# Tuning the volume per atom of AlInSbP (Pmm2) by adjusting the biaxial strain in the (010) plane

The question is simple: for which biaxial strain in the (010) plane does the volume per atom of AlInSbP (Pmm2) come to 27.8 Å³, within a margin of 0.1 Å³? Calculations with r2SCAN in VASP 6.6.1 supply the answer. The calculations can only be run at a fixed set of settings, however: -1.5, -0.75, 0, +0.75 and +1.5 %.

The opening run is made at 0 % and returns 27.3 Å³. At this point the value is too low. It is well established that stretching a crystal usually gives it more volume, so +1.5 % is the sensible next step. It gives 27.8 Å³. The result is within the tolerance, so the search finishes after two runs.